### Choosing the biaxial strain in the (0001) plane that gives MgCl2 (R-3m) a target band gap

The biaxial strain in the (0001) plane is varied until the band gap of MgCl2 (R-3m) lies within 0.03 eV of 5.27 eV. The band gap is obtained with PBE+D2 in Quantum ESPRESSO. Only the settings -1.2, 0, +1.2 and +2.4 % are available for calculation.

The search starts at 0 %, which gives 5.59 eV. Too high a value results. A second run at +2.4 % is made to find the direction and gives 5.25 eV. This run at +2.4 % gives 5.25 eV, which meets the target of 5.27 eV. The search took two runs.